Which biaxial strain in the (100) plane gives AlInCu2O4 (P2/m) a volume per atom of 11.77 Å³, within 0.01 Å³? This is determined with r2SCAN in VASP. No settings other than -1, -0.5, 0, +0.5 and +1 % are available for runs.

The first run, at +1 %, gives 11.89 Å³.

So far the result is too high, and because stretching a crystal usually gives it more volume, the search moves to 0 %: 11.77 Å³. This is within the tolerance. The search is complete after two runs.